Biaxial strain in the (001) plane as a handle on the density of Mg6SnTe3S4 (Immm)

Which biaxial strain in the (001) plane gives Mg6SnTe3S4 (Immm) a density of 4.11 g/cm³, within 0.01 g/cm³? Calculations with PBEsol in VASP 6.6.1 will tell us. Before guessing, remember that the setting can only be -0.5, 0, +0.5 and +1 %, because those are the runs we are able to do.

First we try 0 %, which gives 4.17 g/cm³. So far the result is too high. We know that stretching a crystal usually lowers its density. That points us to +1 %, which comes out at 4.11 g/cm³. Close enough to 4.11 g/cm³, and the search ends after two runs.